Finding the strain along [111] under uniaxial stress at which LiTi4CuS8 (F-43m) reaches a chosen transverse strain

Calculations with GFN1-xTB in tblite are used to find out which strain along [111] under uniaxial stress brings the transverse strain of LiTi4CuS8 (F-43m) to 0.3 %, to within 0.1 %. No settings other than -2, -1, +1 and +2 % can be used in the calculations.

The search starts at +2 %, where the result is -0.6 %.

At this stage the value is too low. Since a crystal that is stretched in one direction usually shrinks across it, the search moved to +1 %, and the calculation there gave -0.3 %.

From the last two runs, a straight line would reach the target near -1.0 %. Since the nearest available setting is -1 %, the next run uses it and gives 0.3 %.

This result is close enough to the target of 0.3 %, and the search stops after three runs.